Selecting from crystals that contain phosphorus by band gap

Which of 10 crystals that contain phosphorus has a band gap of 1.36 eV, to within 0.06 eV? We calculate the band gap with PBE+D3(BJ) in Quantum ESPRESSO 7.5, one candidate at a time. Note for reference: the atomic positions and cells were relaxed with PBEsol before these calculations were run. The mean atomic mass is already known for every candidate and is listed below.

```
candidate  structure  mean atomic mass (u)
Al4As3P        I-42m                  45.5
Al2GaAs2P       P3m1                  50.8
SnPI              Cm                  92.2
Ga2PN           P3m1                  46.1
In4As3P          R3m                  89.4
AlPO4            I-4                  20.3
Al2AsP           R3m                  40.0
Ga3As2P           Cm                  65.0
B2PN          Pmc2_1                  16.7
Al2GaP3         P3m1                  36.1
```

Among crystals that contain phosphorus, a higher mean atomic mass has mostly gone together with a smaller band gap in earlier results, and we use this to choose.

For the first candidate, Ga3As2P, the calculation gives 0.87 eV.

That is too low, so next we take a crystal with a lower mean atomic mass: Al2GaAs2P, whose mean atomic mass is 50.8 u. It gives 1.28 eV.

Fitting a straight line to the last two results gives a mean atomic mass of about 48.0 u for the target. The best match left is Ga2PN, with 46.1 u, and it gives 0.00 eV.

This is a step in the wrong direction: Ga2PN departs from the target despite the rule of thumb. So the mean atomic mass does not decide everything, and we carry on. To bring the value up, we pick AlPO4, whose mean atomic mass of 20.3 u is lower. This yields 5.79 eV.

From a straight line through the last two results, the target should lie at a mean atomic mass of about 40.0 u. Among the remaining crystals, Al2AsP is closest with 40.0 u. Its result is 1.37 eV.

This is the crystal we were looking for, and the search ends here.